**Tuning the minimum direct gap of InOF (Fddd) through the shear strain between [100] and [010]**

The aim is to find the shear strain between [100] and [010] at which the minimum direct gap of InOF (Fddd) reaches 1.443 eV within 0.009 eV. Each run uses PBEsol in the unnamed code. Only the settings 0, +2.25, +4.5 and +6.75 % are available for calculation.

A first calculation at +4.5 % gives 1.380 eV. This value is too low. One run does not show which way to move, so a second run is made at 0 %. It gives 1.461 eV. The results at 0 % and +4.5 % bracket the target. A run at +2.25 %, between them, gives 1.439 eV. This is within the tolerance. The search is complete.

The runs described above are summarized below in the order in which they were performed.

```
strain (%),minimum direct gap (eV)
4.5,1.380
0,1.461
2.25,1.439
```